The task is to find which of 12 crystals of two elements has a minimum direct gap of 1.824 eV, give or take 0.200 eV. Each candidate is calculated in turn with mTASK, using VASP 6.6.1. Before these calculations, each structure was relaxed with another method, r2SCAN+rVV10.

To guide the choice, the table below gives the mean atomic mass of each candidate, which is known in advance.

<table>
<tr><th>candidate</th><th>structure</th><th>mean atomic mass (u)</th></tr>
<tr><td>MoTe2</td><td>R3m</td><td>117.05</td></tr>
<tr><td>BS</td><td>R-3m</td><td>21.44</td></tr>
<tr><td>BN</td><td>R3m</td><td>12.41</td></tr>
<tr><td>MoTe2</td><td>P6_3mc</td><td>117.05</td></tr>
<tr><td>WSe2</td><td>P6_3/mmc</td><td>113.93</td></tr>
<tr><td>InS</td><td>R-3m</td><td>73.44</td></tr>
<tr><td>AlS</td><td>R-3m</td><td>29.52</td></tr>
<tr><td>BN</td><td>P6_3/mmc</td><td>12.41</td></tr>
<tr><td>GaS</td><td>R-3m</td><td>50.89</td></tr>
<tr><td>CO2</td><td>rutile</td><td>14.67</td></tr>
<tr><td>SnSe</td><td>Pnma</td><td>98.84</td></tr>
<tr><td>MoTe2</td><td>P6_3/mmc</td><td>117.05</td></tr>
</table>

In earlier results for crystals of two elements, the mean atomic mass and the minimum direct gap have mostly moved in opposite directions, so that a higher mean atomic mass meant a smaller minimum direct gap. The search follows this trend.

For AlS, tried first, the minimum direct gap is 3.752 eV. To bring the value down toward the target, we take GaS, with a higher mean atomic mass of 50.89 u. Its result is 3.160 eV. A straight line through the last two results puts the target at a mean atomic mass of about 99.12 u. Of the candidates left, SnSe comes nearest (98.84 u), and it gives 1.800 eV. This result is within the tolerance, and so this crystal is the answer to the search.